Problem: find one of 9 crystals of four elements with a volume per atom of 26.2 Å³, allowing 1.0 Å³. Calculations use PBE in VASP 6.6.1, one candidate at a time. Known values of the mean atomic mass for the candidates are as follows.

```
candidate,mean atomic mass (u)
AlIn2Sb2As (P6/mmm),96
GaInSeS4 (P3m1),56
ZrAl3B3N (P1),27
Zr2PdSi4Ge (I-42m),59
ZnBe2SO3 (Cm),23
ZnCd3Se3S (Pmm2),84
Hf2SiOF2 (P4/mmm),73
Cs2PbI2Cl2 (I4/mmm),114
BaLiMnF (P4/nmm),55
```

Among crystals of four elements, a higher mean atomic mass mostly goes with a larger volume per atom, according to earlier results. The search uses this rule.

A first calculation, for Hf2SiOF2, yields a volume per atom of 14.0 Å³.

The result falls short of the target. We therefore choose AlIn2Sb2As, whose mean atomic mass is higher (96 u), and obtain 41.6 Å³.

Linear estimate from the last two points: a mean atomic mass of about 83 u. The closest remaining candidate is ZnCd3Se3S, at 84 u, which gives 27.3 Å³.

The search for a crystal with 26.2 Å³ ends without a match. The rule and the results so far place the required mean atomic mass between 73 u and 84 u. No untried candidate has mean atomic mass in this range. The closest of the computed values was that of ZnCd3Se3S, namely 27.3 Å³.